We have 14 crystals of space group I-42m and want one with a formation energy of -0.557 eV/atom, within 0.100 eV/atom. The formation energy is calculated for one candidate at a time, with PBEsol using VASP.

Each candidate's mean atomic mass is known in advance. The values are as follows.

\begin{tabular}{lr}
\hline
candidate & mean atomic mass (u) \\
\hline
CdCu2GeTe4 & 102.8 \\
GaIn3Se4 & 91.3 \\
Zn2AlAgTe4 & 97.0 \\
Cd4Sn3Pb & 126.6 \\
Li2CdSnS4 & 46.7 \\
K2GaInSe4 & 72.3 \\
B4Sb3As & 60.4 \\
CdCu2SnTe4 & 108.6 \\
Zr2HfGeO8 & 46.8 \\
Cs6ZnCdCl10 & 73.9 \\
KYHf2O6 & 58.1 \\
ZnBePb2As4 & 98.6 \\
GaCd2AuS4 & 77.5 \\
CdCu2PbTe4 & 119.6 \\
\hline
\end{tabular}

Among crystals of space group I-42m, earlier results show a general pattern: where the mean atomic mass is higher, the formation energy is mostly higher as well. This helps guide the search. For the first candidate, ZnBePb2As4, the formation energy is 0.018 eV/atom. This is above the target. A lower mean atomic mass should help. GaIn3Se4 has a mean atomic mass of 91.3 u, and its result is -0.439 eV/atom. Too high. GaCd2AuS4, with a lower mean atomic mass of 77.5 u, comes next. It yields -0.495 eV/atom. This matches the target within the tolerance, so this crystal is the one we were looking for.